Calculations with PET-OMAD-S in UPET serve to locate the pressure at which LiMgIn2 (F-43m) reaches a mean nearest-neighbour distance of 3.017 Å, within 0.006 Å. The available settings were limited to 0, 1.5, 3 and 6 GPa.

Starting at 0 GPa, the calculation gives 3.058 Å.

With the value too high, the choice of the next setting follows from the fact that pressure usually brings the atoms closer together. It is 1.5 GPa, with a result of 3.018 Å.

With this value inside the tolerance, the search stops after two runs.